We run GPAW 26.7.0 with PBE on TiTaNbCo9 (P4mm) and change the biaxial strain in the (001) plane until the density lands on 9.865 g/cm³, within 0.020 g/cm³. The settings we can actually compute are -2, -1, 0, +1 and +2 %, and that is the full list.

At 0 %, our first calculation gives 9.954 g/cm³. Right now we are too high. Here the physics helps: stretching a crystal usually lowers its density. That points us to +2 %, which gives 9.754 g/cm³. A straight line through the last two runs hits the target at about +0.9 %. The nearest setting we can use is +1 %, and it gives 9.852 g/cm³. We now hit 9.865 g/cm³ within the tolerance, which finishes the search after three runs.